### A target ionisation energy among films with (100) faces

Among 14 films with (100) faces, we look for an ionisation energy of 6.1 eV, within 0.1 eV. Calculations with PBEsol in GPAW 26.7.0 with local orbitals handle one candidate at a time.

Each candidate's band gap is already known from past calculations. The table gathers them in one place.

```
candidate,crystal structure,film,band gap (eV)
SiO2(100),P2_1,13.1 Å,1.698
In2Te5(100),I4/m,8.0 Å,1.200
MgTa2O6(100),P4_2/mnm,4.7 Å,3.238
TiSiO4(100),Cmmm,12.5 Å,1.108
MgAs2O6(100),P4_2/mnm,4.5 Å,2.538
HfO2(100),Pca2_1,10.4 Å,3.923
Mg2Zn3Te5(100),Imm2,8.8 Å,2.120
ZnO(100),P4_2/mnm,5.5 Å,1.409
SiGeSn(100),Imm2,"6.2 Å, H-capped",1.261
ZrTiO4(100),Pmn2_1,7.8 Å,3.700
In2TeS(100),Pmn2_1,8.4 Å,0.921
Al3Sb2P(100),Imm2,4.2 Å,1.632
LiSbTe2(100),P-42_1m,7.3 Å,0.904
TiO2(100),I4_1/amd,7.5 Å,2.248
```

Earlier results for films with (100) faces show a pattern. Those with a larger band gap mostly have a higher ionisation energy. That helps steer the search.

First up is Al3Sb2P(100), with a result of 5.3 eV.

This is below the target. A candidate with a larger band gap should help, and TiO2(100) has one, at 2.248 eV. Its result is 7.3 eV.

The last two results define a straight line. It reaches the target at a band gap of roughly 1.878 eV. SiO2(100), at 1.698 eV, is the nearest candidate left, and it gives 6.1 eV.

This crystal matches 6.1 eV closely enough. The search is over.